The aim is to find which of 12 crystals of space group Amm2 has a minimum direct gap of 1.730 eV, within 0.100 eV. The minimum direct gap is calculated for one candidate at a time, with r2SCAN in VASP 6.6.1.

The candidates are listed below together with their volume per atom. Each value is taken from earlier calculations.

| candidate | volume per atom (Å³) |
|---|---|
| Si3Ge4Sn | 23.008 |
| GaIn3P4 | 24.312 |
| SrTiO3 | 11.991 |
| NaLiMg2F6 | 10.243 |
| Zn3CdSeS3 | 21.731 |
| SrCa2Ti3O9 | 11.689 |
| K2PdBr3Cl | 32.634 |
| TaNb2AsO10 | 15.896 |
| K2NbSbO6 | 12.674 |
| Al2GaInP4 | 21.646 |
| Sr2TiPbO6 | 13.871 |
| Sc2AlIn3N6 | 11.666 |

Within crystals of space group Amm2, earlier results show a trend. Those whose volume per atom is larger mostly have a minimum direct gap that is smaller. This trend guides which candidate is taken next.

The first candidate, TaNb2AsO10, gives 3.565 eV.

Since the result lies above the target, a crystal with a larger volume per atom is taken next: Zn3CdSeS3, at 21.731 Å³, which gives 1.601 eV.

A straight line through the last two results puts the target at a volume per atom of about 21.348 Å³. Of the crystals left, Al2GaInP4 comes nearest (21.646 Å³) and gives 1.740 eV.

With this result, the target of 1.730 eV is met within the tolerance. The crystal sought has thus been found.